We have 11 crystals that contain arsenic and want the one whose maximum zone-centre phonon frequency without LO shift is 374.57 cm⁻¹, give or take 8.00 cm⁻¹. Each candidate is calculated separately with LAK in VASP 6.6.1. For each candidate, the bulk modulus is known from earlier work. The table lists them.

```
candidate    structure  bulk modulus (GPa)
InAs       zinc blende                52.5
AlAs          wurtzite                72.9
Al4SbAs3          Pmm2                66.5
GaAs       zinc blende                67.0
K2Ca2BiAs         P4mm                22.4
Al2InAsP2         P3m1                76.2
Al4As3P           Pmm2                77.4
Al3As2P          I-4m2                77.7
BAs        zinc blende               136.5
Ca3SbAs           Pmm2                31.0
Al3Sb2As          P3m1                57.1
```

A rule of thumb from earlier work on crystals that contain arsenic: where the bulk modulus is higher, the maximum zone-centre phonon frequency without LO shift is mostly higher. This guides the choice here.

1. The calculation for Al3As2P, the first candidate, gives 437.61 cm⁻¹.
2. Too high. A lower bulk modulus should help, so GaAs is next, with a bulk modulus of 67.0 GPa, and it gives 259.44 cm⁻¹.
3. A straight line through the last two results puts the target at a bulk modulus of about 73.9 GPa. Of the remaining candidates, AlAs comes nearest (72.9 GPa), and it gives 368.54 cm⁻¹.

So this crystal is the one, found after three runs.